It was to be determined at which strain along [001] under uniaxial stress the maximum zone-centre phonon frequency without LO shift of SiC (zinc blende) comes to 785.0 cm⁻¹ within 0.4 cm⁻¹. Calculations were performed with UPET at the PET-OMAD-S level. Only the settings -1.5, -1, -0.5 and 0 % can be used for the runs.

The first run, at 0 %, gave 781.9 cm⁻¹. A value below the target was obtained in the first run, which used a setting at one end of the range. The search is therefore continued on the one remaining side, with −1 %. The result is 787.7 cm⁻¹. A linear estimate from the two most recent runs gives about −0.53 %. Since −0.5 % is the nearest available setting, it was used. The result was 785.0 cm⁻¹. This lies within the tolerance, and the search is ended.